The search ran over 10 crystals that contain boron, looking for a minimum direct gap of 1.03 eV within 0.20 eV. Candidates were calculated one after another with LDA in FLEUR MaX-R8.1. Before any of this, the crystal structures had been relaxed with PBE. We already had the mean atomic mass for each candidate, as the table below shows.

| candidate | mean atomic mass (u) |
|---|---|
| BN (zinc blende) | 12.41 |
| GaBSbP (R3m) | 58.32 |
| AlBN2 (P-4m2) | 16.45 |
| AlBPN (P3m1) | 20.69 |
| B2Te5 (I4/m) | 94.23 |
| InBSbP (R3m) | 69.59 |
| AlBN2 (P3m1) | 16.45 |
| SnPbB12 (P4/mmm) | 32.55 |
| ScBN2 (P3m1) | 20.95 |
| AlBSbP (R3m) | 47.63 |

For crystals that contain boron, earlier results suggested that when the mean atomic mass was higher, the minimum direct gap was mostly smaller. That steered the choice. Our first calculation was for InBSbP and gave a minimum direct gap of 0.51 eV. To bring the value up, the next pick had a lower mean atomic mass. It was GaBSbP, whose mean atomic mass was 58.32 u, and the result was 0.99 eV. This was the crystal we wanted, so we stopped there.